We wish to determine the share of Ca replaced by Li for which Ca (fcc) has a density of states near the Fermi level of 1.00 states/eV per atom, allowing a tolerance of 0.03 states/eV per atom. Each trial is a calculation with PBEsol, carried out in VASP 6.6.1. The search is restricted to the settings at which runs can be performed, namely 0, 25, 50, 75 and 100 %.

The first run, at 50 %, gives 0.92 states/eV per atom. The result lies below the target. To learn in which direction to move, we make a second run at 100 % and obtain 0.49 states/eV per atom. The value has moved the wrong way, so the next setting, 25 %, lies on the other side. It gives 1.02 states/eV per atom. The result is within the tolerance, so the target of 1.00 states/eV per atom is met and no further runs are needed.